The question here is which thickness of a film with (101) faces gives Zr2Fe (I4/mcm) a mean nearest-neighbour distance of 2.51 Å, within 0.01 Å, and we settled it with r2SCAN calculations in VASP. Calculations are available only at 4.2, 6.3, 8.3 and 10.4 Å, so the answer is limited to these settings.

At 4.2 Å, the starting point, the result is 2.44 Å.

With the first run at an extreme setting giving too low a value, there was only one way to go, and 6.3 Å was run next, giving 2.51 Å.

With this the target of 2.51 Å is met within the tolerance, and the search is complete.